Goal: find the biaxial strain in the (0001) plane that brings the volume per atom of BN (P-6m2) to 8.284 Å³ within 0.020 Å³, using LDA calculations in CP2K 2026.2. My runs are limited to -2.4, -1.6, -0.8 and 0 %.

The first run, at 0 %, gives 8.716 Å³. Status: the value is too high. From physics, stretching a crystal usually gives it more volume. I therefore ran −1.6 % next, which returned 8.433 Å³. A linear estimate from the last two points puts the target near −2.44 %. I ran the closest setting, −2.4 %, and got 8.292 Å³. The result is within tolerance of the target, so no further runs are needed. Total: three runs.